Among 13 crystals of three elements, we are looking for one with a band gap of 2.34 eV, within 0.20 eV. We compute the band gap for one crystal after another, using r2SCAN in the unnamed plane-wave code. For every candidate we already know the mean atomic mass, listed below.

```
candidate          mean atomic mass (u)
SiC5N8 (Pm)                        14.3
GaInN2 (Cm)                        53.1
ScCrC2 (P6_3/mmc)                  30.2
ScOF (P4/nmm)                      26.7
Mg2SO (R-3m)                       24.2
NaFeN (P6_3mc)                     30.9
Zr2CN (R-3m)                       52.1
Rb3AsF6 (Fm-3m)                    44.5
Al2SbP (P-4m2)                     51.7
GdRu2Si2 (I4/mmm)                  83.1
GeSb2Te4 (R3m)                    118.1
Ba2TiO4 (P4/mmm)                   55.2
CaH2F4 (Fddd)                      16.9
```

For crystals of three elements, earlier results suggest that a higher mean atomic mass mostly goes with a smaller band gap. That tells us which candidate to try.

1. First up is GdRu2Si2, with a band gap of 0.00 eV.
2. With the value below the target, Ba2TiO4 is tried next for its lower mean atomic mass of 55.2 u. The result is 2.41 eV.

This is the crystal we were looking for, so the search ends here.